# Search over share of Se replaced by S for a chosen density of AlGaIn2Se6 (R3)

Aim of these runs: find the share of Se replaced by S at which the density of AlGaIn2Se6 (R3) comes to 5.31 g/cm³ within 0.07 g/cm³. Method: r2SCAN, program: the unnamed code. Runs are possible at 0, 33.3, 50, 83.3 and 100 % only, so I have to work with those points.

Starting point: 83.3 %, giving 4.59 g/cm³. Too low. With a single run I cannot tell the direction, so I make a second run at 100 %, which gives 4.32 g/cm³.

Drawing a straight line through the last two results, I expect the target near 39 %. I run the closest setting, 33.3 %, and get 5.28 g/cm³. That is inside the tolerance, and I need no further runs.